**On the choice of pressure that gives Zr3Al3C5 (P6_3/mmc) a desired mean nearest-neighbour distance**

Calculations with PBEsol in VASP are used to determine the pressure at which Zr3Al3C5 (P6_3/mmc) attains a mean nearest-neighbour distance of 2.1227 Å, to within 0.0010 Å. At our disposal are runs at the settings 0, 1.5, 3, 4.5 and 6 GPa and at no others, and it is within this set that the answer has to be found.

A first calculation at 3 GPa yields 2.1271 Å. It is known that pressure usually brings the atoms closer together. With the current value too high, this fixes the side on which the search must continue, and the run with 6 GPa returned 2.1178 Å. Drawing a straight line through the last two points, one expects the target near 4.4 GPa. The run at 4.5 GPa, the nearest setting to this, yields 2.1224 Å. The value is within the tolerance, so the search stops at this point.